## Biaxial strain in its plane needed to reach a target ionisation energy in HfSn2Se6 (single layer)

At which biaxial strain in its plane does the ionisation energy of HfSn2Se6 (single layer) reach 5.69 eV, within 0.01 eV? This is answered here by calculations with revPBE in SIESTA. The crystal structures were relaxed beforehand with PBEsol, a different method from the one used for the values here. For this question, results exist at -0.75, 0, +0.75 and +1.5 % only.

Run one is made at 0 %. It gives 5.63 eV. Since the result is too low and a single run gives no direction, the next calculation is at +0.75 %. The result is 5.70 eV. The run at +0.75 % gives 5.70 eV, which meets the target. In total the search needed two runs.